### The strain along [100] under uniaxial stress needed for a given density of HfTiSi4 (Amm2)

For HfTiSi4 (Amm2), the question is which strain along [100] under uniaxial stress gives a density of 6.218 g/cm³, with a tolerance of 0.004 g/cm³. The runs use PBEsol in GPAW. Calculations are available only at -1.5, -0.75, 0, +0.75 and +1.5 %.

Starting at -1.5 %, the result is 6.288 g/cm³. So far the value is too high. It is known that stretching a crystal usually lowers its density, and this points to -0.75 % as the next setting. The calculation there gives 6.269 g/cm³. Drawing a straight line through the last two results puts the target near +1.26 %. The run is made at +1.5 %, the nearest available setting, and gives 6.208 g/cm³. The results at -0.75 % and +1.5 % bracket the target. The next setting, +0.75 %, lies between them and gives 6.230 g/cm³. Since +0.75 % and +1.5 % are neighbouring settings whose results bracket the target of 6.218 g/cm³, and neither is within the tolerance, no setting fits. The best available is +1.5 %, giving 6.208 g/cm³. Joining the two results by a straight line suggests about +1.16 %.